Which of 11 films with (11-20) faces has a surface energy of 0.908 J/m², within 0.080 J/m²? I calculate the surface energy one candidate at a time with PBEsol in VASP. Earlier calculations supply the following mean nearest-neighbour distances for the candidates.

| candidate | crystal structure | film | mean nearest-neighbour distance (Å) |
|---|---|---|---|
| Al6Ag(11-20) | R-3 | 11.3 Å | 2.7647 |
| MoSi3C4(11-20) | P3m1 | 7.7 Å | 1.8536 |
| Y2ScAlN4(11-20) | R3m | 6.5 Å | 2.0591 |
| ZrVWC2(11-20) | R3m | 4.6 Å | 2.0322 |
| AlGaCu2O4(11-20) | P-3m1 | 4.4 Å | 1.8171 |
| HgP2(11-20) | P6_3/mmc | 9.9 Å | 2.4014 |
| Dy(11-20) | hcp | 3.5 Å | 3.5647 |
| LaHg2(11-20) | P6/mmm | 12.5 Å | 3.0409 |
| ZnSiBiAs(11-20) | R3m | 6.2 Å | 2.4413 |
| Al2GaIn2As5(11-20) | R3m | 4.1 Å | 2.4602 |
| ScSe(11-20) | NiAs type | 7.5 Å | 2.6402 |

Among films with (11-20) faces, a larger mean nearest-neighbour distance has mostly gone with a lower surface energy in earlier results. This guides which candidate I try next.

1. I start with LaHg2(11-20), which gives 0.991 J/m².
2. The result is above the target. Next is Dy(11-20), whose mean nearest-neighbour distance is larger at 3.5647 Å. It gives 0.925 J/m².

The result is close enough to 0.908 J/m². I take this crystal as the answer.